Finding the pressure that gives CaC2 (I4/mmm) a chosen density

At which pressure does the density of CaC2 (I4/mmm) reach 2.667 g/cm³, within 0.020 g/cm³? Calculations with PET-MAD-S 1.6 in UPET 0.3.1 answer this. Calculations are available only at 0, 5, 10 and 15 GPa.

The first result, at 0 GPa, is 2.187 g/cm³. 10 GPa comes next and gives 2.531 g/cm³. It was chosen because the value so far is too low and pressure raises the density. A linear estimate from the last two runs puts the target near 14.0 GPa. The closest available setting is 15 GPa, which gives 2.663 g/cm³. The result is within the tolerance, and no further run is needed.